In this exercise, the ionisation energy of 12 films with (110) faces is calculated one candidate at a time, using LDA in CP2K, until one comes within 0.080 eV of 4.502 eV. Before these calculations, all structures were relaxed using PBEsol.

The table below lists the band gap of every candidate, taken from earlier calculations.

| candidate | crystal structure | film | band gap (eV) |
|---|---|---|---|
| NaTlGeF6(110) | F-43m | 8.8 Å | 5.11 |
| Si(110) | Ia-3 | 9.3 Å, H-capped | 0.44 |
| InAs(110) | zinc blende | 8.6 Å | 0.80 |
| GaP(110) | zinc blende | 3.8 Å | 1.74 |
| ZnS(110) | zinc blende | 17.0 Å | 2.15 |
| YN(110) | rock salt | 6.9 Å | 0.91 |
| AlAs(110) | – | 14 Å, As at the surface | 0.83 |
| Al2O3(110) | C2/m | 11.3 Å | 2.67 |
| GaB3P4C8(110) | – | 11 Å, Ga at the surface | 0.22 |
| NaAgCl2(110) | P4/mmm | 11.0 Å | 1.13 |
| YAl2N3(110) | Cmc2_1 | 15.0 Å | 2.17 |
| Sc3Ga2N5(110) | I4/mmm | 4.4 Å | 0.48 |

For films with (110) faces, previous calculations suggest that the band gap and the ionisation energy tend to rise together. We choose the next candidate on that basis.

For GaP(110), the first candidate, the calculated ionisation energy is 5.724 eV. The result is above the target, so we move to a crystal with a smaller band gap. We choose Si(110) (0.44 eV), which gives 4.496 eV. As this falls within the tolerance, the search ends with this crystal, after two runs in total.